This section determines the strain along [1-100] under uniaxial stress at which B (R-3m) has a mean nearest-neighbour distance of 1.7161 Å, within 0.0007 Å, using PBEsol in VASP 6.6.1. Only the following settings are available for the runs: -3, -1.5, 0, +1.5 and +3 %.

Starting at 0 %, the calculation yields 1.7210 Å. Because stretching a crystal usually moves its atoms apart, a value that is too high calls for a move toward −3 %. The run there gives 1.7113 Å.

A straight line through the last two runs reaches the target at about −1.5 %. The nearest available setting is −1.5 %, which gives 1.7159 Å. With this, the search is complete after three runs.